Which biaxial strain in the (111) plane gives Mg4TeSe3 (Pm-3m) the wanted maximum zone-centre phonon frequency without LO shift

This entry looks for the biaxial strain in the (111) plane at which Mg4TeSe3 (Pm-3m) has a maximum zone-centre phonon frequency without LO shift of 245 cm⁻¹, within 2 cm⁻¹. The runs use PET-OMat-S in UPET 0.3.1. The choice of setting is limited to -2, -1, 0, +1 and +2 %.

At +1 %, the first result is 254 cm⁻¹.

The result is too high. With only one point, the direction is unknown. A second run at +2 % gives 246 cm⁻¹.

The result meets the target within the tolerance. No further runs are needed.